Our goal is a crystal with a mean nearest-neighbour distance of 2.56 Å, within 0.02 Å, among 12 crystals of space group P3m1. With PBEsol in GPAW 26.7.0, we calculate one candidate at a time until we find one. For each candidate we already know the mean atomic mass, as listed below.

| candidate | mean atomic mass (u) |
|---|---|
| Hf2Ta | 179 |
| AlGa2Sb3 | 89 |
| ScAlIn2As4 | 75 |
| MgCd2S3 | 58 |
| Zn2CdTe3 | 104 |
| Ta3Re7 | 185 |
| YAuTeO | 107 |
| Ni2TeO | 65 |
| LuCuIN | 95 |
| InB5Sb4As2 | 67 |
| GeSn2Pb | 129 |
| Ge2Sn | 88 |

Since earlier results for crystals of space group P3m1 show that those with a higher mean atomic mass mostly have a larger mean nearest-neighbour distance, we let the mean atomic mass guide our choice.

The first candidate is AlGa2Sb3, and the calculation gives 2.65 Å. Too high. A crystal with a lower mean atomic mass should bring us closer, so we try InB5Sb4As2 with 67 u, which gives 2.21 Å. A straight line through the last two results puts the target at a mean atomic mass of about 84 u. Nearest remaining: Ge2Sn (88 u), which gives 2.55 Å. With this result the search is over, because this crystal is the one being sought.